Screening crystals that contain silicon by their refractive index at 589 nm

Our task is to find a crystal. It should have a refractive index at 589 nm of 2.80, within 0.07. The candidates are 10 crystals that contain silicon, and we calculate them one by one with r2SCAN in VASP 6.6.1. Before we start, let us look at what is known. Earlier calculations provide the minimum direct gap of each candidate. The table lists them.

| candidate | structure | minimum direct gap (eV) |
|---|---|---|
| FeSi | P2_13 | 0.35 |
| SiC | zinc blende | 5.06 |
| CuSiPS | R3m | 1.20 |
| Ca3SiO | Pm-3m | 0.19 |
| Si2PN3 | P2_1 | 2.75 |
| ZnSiN2 | Pna2_1 | 4.19 |
| SiSn6O8 | F-43m | 2.04 |
| MoSi2 | P6_222 | 0.69 |
| CdCu2SiTe4 | I-42m | 0.74 |
| CdCu2SiSe4 | I-42m | 0.75 |

The minimum direct gap is a good guide here. For crystals that contain silicon, earlier results show that a larger minimum direct gap mostly means a lower refractive index at 589 nm. We choose candidates with this in mind. The first candidate is SiC. Its refractive index at 589 nm comes out as 2.63. The target is higher than this. We move to a crystal with a smaller minimum direct gap. That is ZnSiN2, at 4.19 eV. The result is 2.21. This step did not help. The result for ZnSiN2 went the wrong way. The minimum direct gap is only a rough guide. So we keep searching. With the value too low, Si2PN3 is tried next for its smaller minimum direct gap of 2.75 eV. Result: 2.82. This crystal fits. The search is over.